**Finding a wanted formation energy among crystals of space group I4/mmm that contain nitrogen**

The aim is to find which of 12 crystals of space group I4/mmm that contain nitrogen has a formation energy of −0.592 eV/atom, within 0.060 eV/atom. The formation energy is calculated with PET-OMat-S in UPET 0.3.1, one candidate at a time. For each candidate, the mean nearest-neighbour distance has already been calculated. These values are given in the table that follows.

| candidate | mean nearest-neighbour distance (Å) |
|---|---|
| Hf2VRu2N5 | 2.1002 |
| LiCu2N2 | 1.9305 |
| Ti2CrN3 | 2.0656 |
| HfCr2CN2 | 2.0548 |
| Li2GeN2 | 1.8556 |
| ZrMo2CN2 | 2.1472 |
| TiRu2CN2 | 2.0561 |
| Zr2Hf2NbN5 | 2.2482 |
| ZrHf2Cr2N5 | 2.0947 |
| HfTi5Cr2N8 | 2.0677 |
| Hf2Cr3N5 | 2.0638 |
| Mo4N3 | 2.1290 |

The choice is guided by earlier results for crystals of space group I4/mmm that contain nitrogen, in which a larger mean nearest-neighbour distance was mostly accompanied by a lower formation energy.

The search begins with Hf2Cr3N5, and the calculation gives −0.974 eV/atom. Since the result is below the target, a crystal with a smaller mean nearest-neighbour distance is chosen next. This is HfCr2CN2, whose mean nearest-neighbour distance is 2.0548 Å, and its result is −0.562 eV/atom. This is close enough to the target of −0.592 eV/atom, and the search among the crystals ends here.